This entry searches 15 crystals that contain germanium for one with a transverse speed of sound of 2.3 km/s, within 0.1 km/s. Candidates are calculated one by one with PBEsol in the unnamed code.

Known mean atomic mass for each candidate:

| candidate | structure | mean atomic mass (u) |
|---|---|---|
| Ti2VSi4Ge2 | C222 | 44.92 |
| Ru4SiGe3 | R3 | 81.28 |
| GeSn2Te3Se | Cm | 110.26 |
| BaCuGe3 | Fmm2 | 83.75 |
| Zr4Si3Ge5 | Cm | 67.69 |
| WGeC2 | P-4m2 | 70.12 |
| MnInGe | P4/nmm | 80.80 |
| TiNiGe | half-Heusler | 59.73 |
| Si3Ge5 | P-43m | 55.93 |
| Si3GeN4O2 | P1 | 24.49 |
| Ge3Sn | Fmm2 | 84.15 |
| GeC7 | P-43m | 19.59 |
| ZnCu2GeSe4 | I-4 | 72.62 |
| Ag2GeTeS2 | Imm2 | 80.02 |
| WSiGe | P3_212 | 94.85 |

For crystals that contain germanium, earlier results indicate that the transverse speed of sound is mostly lower where the mean atomic mass is higher. The search uses this to decide which candidate to try.

1. Zr4Si3Ge5 is calculated first. It gives 3.7 km/s.
2. This is too high. The next candidate is Ge3Sn, whose mean atomic mass is higher, at 84.15 u. It gives 2.3 km/s.

This is the crystal searched for. The search ends.